Sought is a crystal among 8 crystals with the half-Heusler structure that contain tin whose electron–phonon coupling constant lies within 0.01 of 0.30. Calculations use PBEsol in the unnamed code, one candidate after another.

Earlier calculations give the following values of Fermi velocity for the candidates.

```
candidate  mean Fermi velocity (×10⁵ m/s)
MgAuSn                               10.0
CuAgSn                               11.7
LiInSn                               11.3
MgAgSn                                9.9
InNiSn                                9.3
InCuSn                               11.5
MgZnSn                                9.0
MgCuSn                               10.0
```

Among crystals with the half-Heusler structure that contain tin, a higher Fermi velocity has mostly gone with a larger electron–phonon coupling constant in earlier results, so the search uses this as a guide.

The first candidate is InNiSn, with an electron–phonon coupling constant of 0.26. To bring the value up, MgAgSn is taken next, since its Fermi velocity is higher (9.9 ×10⁵ m/s). The result is 0.30. The search therefore ends here, after two runs, with the crystal that reaches 0.30.